The aim was to find the biaxial strain in the (110) plane at which the Fermi velocity of La3In (Cu3Au type) reached 2.75 ×10⁵ m/s, within 0.01 ×10⁵ m/s. Calculations with PBE in the unnamed code were used. Runs were possible only at -2, 0, +1 and +2 %.

The search started at -2 %, which gave 2.87 ×10⁵ m/s. Since the opening run sat at the edge of the available settings and came out too high, only one direction was left to search. +1 % followed and returned 2.76 ×10⁵ m/s. This was close enough to 2.75 ×10⁵ m/s to end the search. In total it took two runs.